We sought which of 14 crystals that contain niobium has a density of 8.73 g/cm³, within 0.30 g/cm³, calculating the density one candidate at a time with SevenNet-0 in SevenNet. The following table lists the mean atomic mass, already known, for each of the candidates.

```
candidate     structure  mean atomic mass (u)
NbFePb2O6        P4/mmm                    66
TaNbAl6            C2/m                    54
NbInPb2O6        P4/mmm                    72
Ta3Nb            P4/mmm                   159
NbAlMoC           P-6m2                    57
TaNbP2             Pmm2                    84
Nb3Pt2Mo3           R32                   120
TaNb3C4           Pm-3m                    63
Hf2NbN3            Immm                    82
NbGe2            I4/mmm                    79
YNbO4            P4/nbm                    41
YNbO4              P2/c                    41
TaNbN2            P-3m1                    75
Hf2Ti2NbC2N3       Imm2                    61
```

For crystals that contain niobium, earlier results indicate that the density is mostly higher where the mean atomic mass is higher. We use this to guide the choice.

The first candidate is YNbO4 (P4/nbm), with a calculated density of 5.39 g/cm³.

With the result below the target, we turned to NbGe2, whose mean atomic mass of 79 u is higher, and found 7.82 g/cm³.

On a linear estimate from the two most recent results, the target corresponds to a mean atomic mass near 93 u. The closest remaining candidate is TaNbP2, at 84 u. Its result is 8.67 g/cm³.

This matches the target of 8.73 g/cm³ within the tolerance, so this crystal is the one in question.